The question here is which thickness of a film with (11-20) faces sets the mean nearest-neighbour distance of ZnCdO2 (P3m1) to 2.0285 Å, within 0.0020 Å, and we answer it with SevenNet-0 calculations in SevenNet. The available settings are 6.7, 10.1, 13.5 and 16.8 Å, and no others.

A first calculation at 6.7 Å gives 1.9904 Å.

A first result below the target at the outermost setting leaves only one direction open. The search therefore turns to 10.1 Å and finds 2.0124 Å.

The direction is right, but the step is too short. At 13.5 Å, further along, the result is 2.0227 Å.

Continuing in the same direction, we calculate at 16.8 Å and get 2.0286 Å.

The value falls within the tolerance, and the search concludes here.

The following table gathers all runs from this section in the order of their execution.

```
thickness (Å)  mean nearest-neighbour distance (Å)
6.7                                         1.9904
10.1                                        2.0124
13.5                                        2.0227
16.8                                        2.0286
```